Finding the pressure that gives AsCl3 (R-3) a chosen band gap

The task is to find the pressure at which the band gap of AsCl3 (R-3) reaches 5.106 eV, within 0.050 eV. Calculations with HSE06+D3 in VASP 6.6.1 answer it. The search is limited to 0, 1.5, 3 and 6 GPa. Runs cannot be made at any other setting.

The first run is at 1.5 GPa. It gives 4.732 eV.

The value is too low. With only one run, the right direction is unclear. The second run, at 0 GPa, gives 5.097 eV.

This lies within the tolerance. The search took two runs.